Which biaxial strain in the (010) plane gives AlH3 (Pnnm) the wanted mean nearest-neighbour distance

The task was to set the biaxial strain in the (010) plane so that AlH3 (Pnnm) had a mean nearest-neighbour distance of 1.694 Å, within 0.001 Å. Calculations with PBEsol in ABINIT answered it. The answer had to come from runs at -4.5, -3, -1.5 and 0 %. Those were the only settings allowed.

We started at 0 %. The result was 1.713 Å.

We had a value that was too high. The physics was clear: stretching a crystal usually moves its atoms apart. So −3 % came next. Its result was 1.695 Å.

That fell within the tolerance. No further run was needed.